**Progress on a search of crystals of four elements by mean nearest-neighbour distance**

Using PBEsol in GPAW 26.7.0, we calculate the mean nearest-neighbour distance of 13 crystals of four elements one at a time until we find one at 2.10 Å, within 0.03 Å.

To guide the choice, the table gives the mean atomic mass of every candidate, which we already have.

```
candidate           mean atomic mass (u)
AlIn3Sb2As2 (C2)                   95.60
Sn2PbSe2S (P-3m1)                 105.77
NaVNiO4 (Cmcm)                     28.09
Zr5Ge3PbC3 (P3m1)                  76.44
La2HgGeO6 (P4/mmm)                 64.70
ZrGeSn2O8 (Pm)                     44.11
Cs2RbAgF6 (Fm-3m)                  57.31
Si4Ge2PbC3 (P3m1)                  50.08
AlCdPS (R3m)                       50.61
Na4TiSiF12 (R-3m)                  21.99
FeNi5PdRe (P4/mmm)                 80.24
InCuAuPd (P3m1)                   120.44
TaRe2WP4 (Amm2)                   107.64
```

Within crystals of four elements, earlier results link a higher mean atomic mass to a larger mean nearest-neighbour distance in most cases. This relation shapes the choice of candidates.

The first candidate is TaRe2WP4, and its mean nearest-neighbour distance comes out as 2.44 Å.

The target lies lower, so we went to a crystal with a lower mean atomic mass: FeNi5PdRe, at 80.24 u, which gives 2.51 Å.

The result for FeNi5PdRe moved away from the target, against the rule of thumb, so the mean atomic mass is not all that counts. Since the value is too high, we picked ZrGeSn2O8, which has a lower mean atomic mass of 44.11 u. The result is 1.99 Å.

A linear estimate from the two most recent results gives a mean atomic mass of about 51.75 u. The nearest remaining crystal is AlCdPS, with 50.61 u, and it gives 2.37 Å.

From a linear estimate through the last two points, the target corresponds to a mean atomic mass near 45.99 u. The closest candidate left is Si4Ge2PbC3, at 50.08 u, which yields 2.10 Å.

This is within the tolerance, so this crystal is the one sought.